## Which crystal to pick among crystals of space group Pm that contain oxygen for a target minimum direct gap

Which of 9 crystals of space group Pm that contain oxygen has a minimum direct gap of 3.894 eV, within 0.100 eV? The minimum direct gap was calculated with G0W0@PBE in VASP 6.6.1, one candidate at a time. Structures were relaxed with PBEsol first, and the properties were then calculated on those fixed structures with a different method. The candidates are listed below together with their mean atomic mass, which was already available.

```json
[
  {"candidate": "WSiO5", "mean atomic mass (u)": 41.70},
  {"candidate": "ScAl3O6", "mean atomic mass (u)": 22.19},
  {"candidate": "ZnBe3O4", "mean atomic mass (u)": 19.55},
  {"candidate": "CsNaH2O2", "mean atomic mass (u)": 31.65},
  {"candidate": "KNaH2O2", "mean atomic mass (u)": 16.02},
  {"candidate": "CuSbS2O8", "mean atomic mass (u)": 31.45},
  {"candidate": "Be3CdO4", "mean atomic mass (u)": 25.43},
  {"candidate": "ZrMoO5", "mean atomic mass (u)": 38.17},
  {"candidate": "RbNaH2O2", "mean atomic mass (u)": 23.75}
]
```

Earlier data on crystals of space group Pm that contain oxygen point the way here. Those with a higher mean atomic mass mostly show a smaller minimum direct gap.

A first calculation for RbNaH2O2 yields a minimum direct gap of 5.267 eV. The result lies above the target. We therefore moved to a higher mean atomic mass and tried CsNaH2O2 (31.65 u), which gives 5.063 eV. Since the value is too high, the next candidate should have a higher mean atomic mass. That is ZrMoO5, at 38.17 u, and it yields 2.396 eV. Result: none. Judging by the results so far and the search rule, the mean atomic mass of the wanted crystal should be between 31.65 u and 38.17 u. No candidate left to try has a mean atomic mass in that range. The best result, 5.063 eV, belongs to CsNaH2O2.